To find out at which strain along [0001] under uniaxial stress the minimum direct gap of InGaZnO4 (R3m) equals 1.283 eV to within 0.007 eV, a series of PBEsol calculations was run in Quantum ESPRESSO 7.5. Only the settings -4.5, -3, -1.5 and 0 % were available for the runs.

The search begins at 0 %, where the result is 1.185 eV. A value below the target was obtained in the first run, which used a setting at one end of the range. The search is therefore continued on the one remaining side, with -1.5 %. The result is 1.233 eV. A straight line through the last two runs reaches the target at about -3.1 %, so the next run was made at the nearest available setting, -3 %, which gives 1.280 eV. This meets the target of 1.283 eV within the tolerance, which brought the search to an end.